The question: at which pressure does the lattice parameter b of V2Sb2P3Cl3 (Pmm2) reach 8.970 Å, within 0.006 Å? We answer it with AM05 calculations in SIESTA 5.4.2. The available settings are 0, 0.5, 1, 1.5 and 2 GPa. No other values can be run.

At 2 GPa, the first run gives 8.959 Å.
The current result is too low. We know that pressure usually shortens the lattice parameters. So we move to 1.5 GPa. The result there is 8.989 Å.
We stop here with no setting found. The results for 1.5 GPa and 2 GPa lie on either side of 8.970 Å, and no setting lies between them. Both miss the tolerance. The closest result is 8.959 Å, from 2 GPa. The target would be reached at about 1.82 GPa on a straight line.